**Density across crystals that contain gold: finding a crystal with a set value**

Problem: which of 12 crystals that contain gold has a density of 12.4 g/cm³, within 0.4 g/cm³? The density is calculated for one candidate at a time with LDA in Quantum ESPRESSO.

Already available for each candidate is its mean atomic mass, as listed here.

```
candidate,structure,mean atomic mass (u)
ZnAu,NiAs type,131
In3Ag2Au,Amm2,126
LiCdAuSn,F-43m,109
BaAu2Se4,I4_1/a,121
AuHg,NiAs type,199
AgAu3PtIr,P4mm,181
Al2Au,antifluorite,84
CoAu6Si,P4/mmm,159
Cu3Ag2AuSn2,Pm,105
NaAu2N,P4/mmm,108
CdAu2SiTe4,I-42m,131
InAuPd2,P-3m1,131
```

Among crystals that contain gold, earlier results show that the density is mostly higher where the mean atomic mass is higher. This rule guides the search.

To start, we take AgAu3PtIr, which gives 19.2 g/cm³. To bring the result down, the search picks a crystal with a lower mean atomic mass: BaAu2Se4 (121 u). It gives 7.6 g/cm³. A straight line through the last two results puts the target at a mean atomic mass of about 146 u. Of the remaining candidates, CoAu6Si (159 u) comes nearest and gives 16.9 g/cm³. Too high, then. Next is In3Ag2Au, whose mean atomic mass of 126 u is lower, and it yields 10.9 g/cm³. To bring the value up, the next candidate has a higher mean atomic mass: ZnAu (131 u). It returns 12.5 g/cm³. With this crystal the search ends after five runs.